Among 8 films with (0001) faces, the aim is one with an ionisation energy of 4.5 eV, within 0.2 eV. Candidates are calculated one after another with PBEsol in GPAW 26.7.0.

For each candidate, the band gap is known from previous calculations:

```
candidate,crystal structure,film,band gap (eV)
RbMo3Te3(0001),P6_3/m,9.1 Å,0.224
Na3Sb(0001),P6_3/mmc,14.2 Å,0.562
Li3Bi(0001),P6_3/mmc,4.2 Å,0.926
Al2S3(0001),R-3c,10.9 Å,1.303
Ge(0001),P6_3/mmc,"6.7 Å, H-capped",0.705
LuF3(0001),P-3c1,6.8 Å,6.756
MgGeO3(0001),R-3,13.8 Å,3.823
K3Sb(0001),P6_3/mmc,21.4 Å,0.480
```

Earlier results for films with (0001) faces point to a rule that holds for most of them: a larger band gap goes with a higher ionisation energy. The candidates were picked on that basis.

I started with MgGeO3(0001). Its ionisation energy comes out as 5.8 eV. Since the value is too high, the next choice is Al2S3(0001), whose band gap is smaller at 1.303 eV. The result is 7.0 eV. Against the rule of thumb, Al2S3(0001) moved the value away from the target. The band gap evidently does not decide alone. I continued from there. Since the value is too high, the next choice is RbMo3Te3(0001), whose band gap is smaller at 0.224 eV. The result is 4.3 eV. This is the crystal in question. The search is finished after three runs.